Search for a target maximum zone-centre phonon frequency without LO shift among crystals of space group Pm

The maximum zone-centre phonon frequency without LO shift of 9 crystals of space group Pm is calculated one candidate after another with PET-OMat-S+D3(BJ) in UPET 0.3.1, until one is within 20.00 cm⁻¹ of 178.83 cm⁻¹.

From earlier calculations, the volume per atom of each candidate is known. The values are given in the following table.

```
candidate,volume per atom (Å³)
GeSn5N8,15.64
Al2InBP4,18.84
Sb3AsTe4Se2,28.79
ZrTiS6,18.94
GaSb3Te5Se,29.37
Al2AsP,21.46
Sb4Te3Se3,29.27
CdCu4HgSi2Se8,22.17
Al2InBSb4,27.31
```

Among crystals of space group Pm, a larger volume per atom has mostly gone together with a lower maximum zone-centre phonon frequency without LO shift in earlier results, and the choice was made accordingly.

Starting with Al2InBSb4, the calculated maximum zone-centre phonon frequency without LO shift is 501.54 cm⁻¹.

Too high a value calls for a larger volume per atom. The next candidate, GaSb3Te5Se with 29.37 Å³, gives 176.34 cm⁻¹.

The result matches the target of 178.83 cm⁻¹, so this is the crystal sought. The search took two runs.